Looking among crystals that contain copper for a given Young's modulus

Aim: find which of 13 crystals that contain copper reaches a Young's modulus of 95.9 GPa, give or take 4.0 GPa. Method EAM, program LAMMPS 22 Jul 2025, one crystal at a time. From earlier calculations I already have the mean nearest-neighbour distance of each candidate:

| candidate | mean nearest-neighbour distance (Å) |
|---|---|
| Zr2CuPt (P4/mmm) | 2.8250 |
| CoCu6Ag (P4/mmm) | 2.5579 |
| CoNiCu2 (P2/m) | 2.5091 |
| Al2CuAg2 (R3m) | 2.7592 |
| CuAg (P2_1/m) | 2.5962 |
| CoCu2Pt2 (R3m) | 2.5736 |
| CuPtMo6 (Pm-3) | 2.5673 |
| AlCuAg2 (C2/c) | 2.7560 |
| Cu3Ag3Pt (Cmcm) | 2.6305 |
| Co2NiCu (P2/m) | 2.5090 |
| Ni3Cu5 (P2/m) | 2.5101 |
| Co2Cu (I4/mmm) | 2.4988 |
| Cu2AgPt (R3m) | 2.6015 |

My choice follows earlier results for crystals that contain copper, in which a larger mean nearest-neighbour distance mostly came with a lower Young's modulus.

1. The first crystal I calculate is CoCu2Pt2, with a Young's modulus of 136.5 GPa.
2. Too high. I switch to a larger mean nearest-neighbour distance, choosing Cu3Ag3Pt at 2.6305 Å: 94.9 GPa.

It matches 95.9 GPa within the tolerance, so this is the crystal I wanted.